## Crystals that contain phosphorus: selection by density

Which of 12 crystals that contain phosphorus has a density of 3.247 g/cm³, within 0.100 g/cm³? To answer this, the density is calculated for one candidate at a time with PBEsol in CP2K 2026.2.

For all candidates, the mean atomic mass is known already, as listed here.

| candidate | mean atomic mass (u) |
|---|---|
| InP (zinc blende) | 72.90 |
| Al4PN3 (P-43m) | 22.62 |
| GeSnPCl (R3m) | 64.44 |
| GaBAsP (R3m) | 46.61 |
| GaAlP2 (P3m1) | 39.66 |
| GaIn3P4 (P-43m) | 67.26 |
| SrZn2P2 (P-3m1) | 56.07 |
| CdSiP2 (R3m) | 50.61 |
| Cd2SiGeAs3P (P1) | 72.66 |
| Nb2AsP3 (Cm) | 58.94 |
| SrNiAgP2 (I-4m2) | 63.23 |
| Al4SbAsP2 (Pmm2) | 45.82 |

Earlier results for crystals that contain phosphorus show that those with a higher mean atomic mass mostly have a higher density, and this guides the choice.

The search starts with GaIn3P4, whose density is found to be 4.597 g/cm³. This is too high, so a crystal with a lower mean atomic mass comes next: GaBAsP, whose mean atomic mass is 46.61 u. It gives 4.535 g/cm³. Because the last result is too high, Al4PN3 is chosen next for its lower mean atomic mass, 22.62 u. It yields 2.932 g/cm³. Because the last result is too low, GaAlP2 is chosen next for its higher mean atomic mass, 39.66 u. It yields 3.204 g/cm³. This crystal is therefore the one sought, and the search ends.